# Finding the pressure that gives GaBPN (P3m1) a chosen Fermi velocity

This example asks at which pressure the Fermi velocity of GaBPN (P3m1) equals 11.82 ×10⁵ m/s, to within 0.02 ×10⁵ m/s. We answer it by calculations in VASP with rev-vdW-DF2. Calculations are available only at the following settings: 0, 2, 4 and 6 GPa.

The search begins at 2 GPa, where the result is 11.69 ×10⁵ m/s.

The value is too low. Since one run cannot tell us in which direction to move, we try a second setting, 6 GPa, and obtain 11.91 ×10⁵ m/s.

If we draw a straight line through the last two results, it meets the target near 4.4 GPa. We run at 4 GPa, the closest setting available, and obtain 11.82 ×10⁵ m/s.

The search therefore ends after three runs, since the result is within the tolerance.

All the runs discussed so far appear in the table below, listed in the order they were done.

```json
[
  {"pressure (GPa)": 2, "mean Fermi velocity (×10⁵ m/s)": 11.69},
  {"pressure (GPa)": 6, "mean Fermi velocity (×10⁵ m/s)": 11.91},
  {"pressure (GPa)": 4, "mean Fermi velocity (×10⁵ m/s)": 11.82}
]
```